Selecting from crystals of space group P3m1 by volume per atom

Among 14 crystals of space group P3m1, we seek one with a volume per atom of 11.1 Å³ (within 0.9 Å³). Candidates are calculated singly, with r2SCAN in VASP, until one meets this. The mean atomic mass of each candidate is known already. The values are these:

```
candidate    mean atomic mass (u)
Si11Sn                         36
Ca8MgCdSe10                    62
CdHg2Te2Se                    141
HfTi2Mo3N6                     54
MgZn2Se3                       65
HgPbTeSe                      154
TaCr2CN2                       54
AlInAsP                        62
Co7Ir3                         99
Al2CuAg                        56
InCuAg2                        99
CuPdSnBi                      124
HfTaNbN3                       82
Hg2TeSe                       152
```

Among crystals of space group P3m1, a higher mean atomic mass has mostly gone together with a larger volume per atom in earlier results, and this is used to choose among the candidates.

Starting with CdHg2Te2Se, we obtain a volume per atom of 33.5 Å³.

Since the value exceeds the target, the next candidate should have a lower mean atomic mass. This is HfTi2Mo3N6, at 54 u, which yields 10.2 Å³.

Since this agrees with 11.1 Å³, the crystal sought has been found, after two runs.